## Setting the mean nearest-neighbour distance of KLaTi2O6 (Amm2) through adjustment of the biaxial strain in the (001) plane

For KLaTi2O6 (Amm2), the biaxial strain in the (001) plane is sought at which the mean nearest-neighbour distance equals 2.0735 Å within 0.0010 Å. The search uses PBE as implemented in VASP 6.6.1. Only the settings -1.5, -0.75, 0, +0.75 and +1.5 % are available for these runs.

Run one is made at 0 % and gives 2.0668 Å. That is too low, but which way to go is not yet known from one run. A trial at +0.75 % gives 2.0564 Å. A straight line through the last two runs reaches the target at about -0.48 %. The nearest available setting is -0.75 %, which gives 2.0675 Å. The last two points, joined by a straight line, meet the target at around -1.56 %. Taking the nearest available setting, -1.5 %, the result is 2.0732 Å. This falls within tolerance, so the search is complete after four runs.